Finding a crystal with a chosen formation energy among crystals of space group P4/nmm that contain oxygen

Calculations with PBE in VASP are used to find, among 14 crystals of space group P4/nmm that contain oxygen, one whose formation energy is −1.456 eV/atom within 0.080 eV/atom. Candidates are taken one at a time.

Previous calculations give the volume per atom for each of the candidates. These values are set out in the table that follows.

```
candidate   volume per atom (Å³)
AgPbOF                     16.03
AuPbOF                     16.27
ZrSiO                      13.40
MoO3                       14.75
Mg3SiO5                    10.72
LaFePO                     16.42
CuBiSeO                    17.79
LiPbOF                     13.40
BaSrHfTiO6                 13.65
NbPO5                      12.58
CuPbOF                     14.76
LaCoAsO                    17.43
SrAgOF                     16.03
LuFeBiO                    18.85
```

Among crystals of space group P4/nmm that contain oxygen, a larger volume per atom has mostly gone with a higher formation energy in earlier results, and the choice of candidates is guided by this.

Beginning with BaSrHfTiO6, the result is −3.233 eV/atom. This is too low, so the next candidate has a larger volume per atom: LuFeBiO, with 18.85 Å³. It gives −1.497 eV/atom. The crystal sought has therefore been found, after two runs.